Calculations with PW91 in SIESTA 5.4.2 were used to find the strain along [0001] under uniaxial stress giving MgGeN2 (P3m1) a mean nearest-neighbour distance of 1.9053 Å, within 0.0004 Å. Only the settings -1.6, -0.8, 0, +0.8 and +1.6 % were available for the runs.

The run at 0 % came first and gave 1.9097 Å. The next setting, -0.8 %, was chosen on the side indicated by the fact that stretching a crystal usually moves its atoms apart, as the value so far was too high. It gave 1.9075 Å. A linear estimate from the last two runs put the target at about -1.60 %. The run was made at -1.6 %, the nearest available, and gave 1.9054 Å. That met the target of 1.9053 Å within the tolerance, so the search stopped.